The aim is to find, among 10 crystals that contain silver, a crystal whose elastic constant C13 is 109 GPa within 3 GPa. We use PBEsol in VASP and calculate one candidate at a time.

For each candidate the formation energy is already known from earlier calculations:

```
candidate,formation energy (eV/atom)
Y2CoAgBi2 (R3m),-0.5262
AlAgTe2 (I-42d),-0.2954
NiAgIr2 (P4/mmm),0.4130
Ag2PbAsI (P3m1),-0.1133
Ag3BrCl2 (I4/mmm),-0.4009
InAgSe2 (I-42d),-0.3712
Ag3Au (P4/mmm),-0.0330
InAgHg2Te4 (I-42m),-0.1839
HfTiAg (I4mm),-0.0915
Ag2AuPd (P-6m2),-0.0421
```

Earlier results for crystals that contain silver show that those with a higher formation energy mostly have a higher elastic constant C13. This guides the choice of candidates.

The first candidate is Ag3BrCl2, and its elastic constant C13 comes out as 44 GPa. Too low, so we pick a higher formation energy. For HfTiAg, with −0.0915 eV/atom, we get 109 GPa. The search ends here, since this crystal is the one sought.